Selecting one of the bismuth-doped crystals by its change in volume per atom

This section searches 10 bismuth-doped crystals for a change in volume per atom of 1.20 %, with a tolerance of 0.10 %. The change in volume per atom is calculated for each candidate in turn, with MACE-MPA-0 in MACE. For each candidate, the distance to the site's neighbours is already known from earlier calculations:

```
candidate  crystal structure                                                             defect  mean distance to neighbours (Å)
MgSiO3                   R-3                                         Bi-doped, cell of 40 atoms                           2.3201
Mg3ZnO4                 Cmmm                                         Bi-doped, cell of 48 atoms                           2.3343
Si5Ge6Sn                P3m1                                         Bi-doped, cell of 48 atoms                           2.6719
Si2GeSn                  R3m                                         Bi-doped, cell of 28 atoms                           2.6880
TiSi2O6                 C222                                         Bi-doped, cell of 36 atoms                           2.1460
Hf2SiSnO8              I-4m2                                         Bi-doped, cell of 24 atoms                           2.2022
Mg3Zn5O8                Imm2                                         Bi-doped, cell of 32 atoms                           2.2808
Si4Ge3C                P-43m                                         Bi-doped, cell of 64 atoms                           2.6614
FeS2                    Pnnm  Bi-doped, +2% biaxial strain in the (001) plane, cell of 24 atoms                           2.4513
Al                       hcp                                         Bi-doped, cell of 48 atoms                           3.0210
```

The choice is guided by a trend seen in earlier results for bismuth-doped crystals: those with a larger distance to the site's neighbours mostly show a smaller change in volume per atom.

The first candidate is Bi-doped Mg3Zn5O8, with a change in volume per atom of 3.70 %.

Too high, so Bi-doped Si2GeSn is tried next, with a larger distance to the site's neighbours of 2.6880 Å. Its result is 0.54 %.

On a straight line through the two latest results, the target corresponds to a distance to the site's neighbours near 2.6030 Å. Next is Bi-doped Si4Ge3C, the closest of those left at 2.6614 Å. It gives 1.15 %.

At 1.15 %, Bi-doped Si4Ge3C meets the target, and the search is complete after three runs.